We look for the shear strain between [100] and [001] at which the mean nearest-neighbour distance of WMo3Se2S6 (Pmm2) reaches 2.4175 Å, within 0.0004 Å, and answer this with PBE+D3(BJ) calculations in GPAW 26.7.0. We restrict the search to 0, +1.2, +2.4 and +3.6 %, since the setup allows runs at these settings only.

The first run, at +2.4 %, gives 2.4149 Å. Too low so far. To learn which way to go, we add a run at +3.6 %, which gives 2.4110 Å. A straight line through the last two runs reaches the target at about +1.6 %. The nearest available setting is +1.2 %, and it gives 2.4177 Å. This falls within the tolerance, which completes the search in three runs.